**Screening crystals that contain ruthenium by longitudinal speed of sound**

The task: among 11 crystals that contain ruthenium, find one with a longitudinal speed of sound of 4.285 km/s, within 0.070 km/s. Each candidate is calculated in turn with SevenNet-l3i5 in SevenNet 0.13.0. Below is the volume per atom of each candidate, taken from earlier calculations.

```
candidate,volume per atom (Å³)
Co2Rh3Ru (C2/m),13.18
NiRuGe4 (R-3m),16.20
RuSi (CsCl type),12.70
Ga2Ru (P4/mmm),17.08
ScTaFeRu (P4mm),15.50
RuRe5 (P-62m),14.92
Ba2RuSnO6 (Fm-3m),14.16
ScRu (CsCl type),16.61
Al12Ni2Rh6Ir3Ru (Fmm2),13.40
Co3Ru4 (R-3m),12.71
BaSrRu2O6 (P4/mmm),13.03
```

The choice is guided by earlier results. In crystals that contain ruthenium, a larger volume per atom mostly comes with a lower longitudinal speed of sound.

The first candidate is ScTaFeRu. Its longitudinal speed of sound comes out at 4.380 km/s.

That is too high. So a crystal with a larger volume per atom comes next: NiRuGe4, whose volume per atom is 16.20 Å³. It gives 4.260 km/s.

This is within the tolerance. It is the crystal we were looking for.